The question was at which strain along [001] under uniaxial stress the mean nearest-neighbour distance of Sr2HfMnO6 (P4/mmm) reached 2.1096 Å, within 0.0009 Å. We answered it with PBE calculations in VASP. We could run the calculations at -3, -2, -1 and 0 % and at no other settings.

The first run was at -3 %. It gave 2.0981 Å. We had a value that was too low. The physics was clear: stretching a crystal usually moves its atoms apart. So -2 % came next. Its result was 2.1035 Å. We drew a straight line through the last two results. It hit the target near -0.9 %. We ran the closest setting, -1 %, and got 2.1080 Å. Still short of the target, but in the right direction. We continued to 0 %, which gave 2.1125 Å. We stopped here. The neighbours -1 % and 0 % gave results on either side of the target of 2.1096 Å, but both fell outside the tolerance. The closer was -1 %, at 2.1080 Å. Interpolating linearly between them gave roughly -0.6 %.